# SiO2 (P3_221): strain along [11-20] under uniaxial stress required for a target volume per atom

The question is at which strain along [11-20] under uniaxial stress the volume per atom of SiO2 (P3_221) reaches 13.121 Å³, within 0.020 Å³. Calculations with PBEsol in VASP answer it. Runs could be performed at -1, 0, +1 and +2 % and at no other settings.

The first run, at 0 %, gives 12.899 Å³. The result is too low, and because stretching a crystal usually gives it more volume, the search moves to +2 %, where the value is 13.111 Å³. This falls within the tolerance, which concludes the search.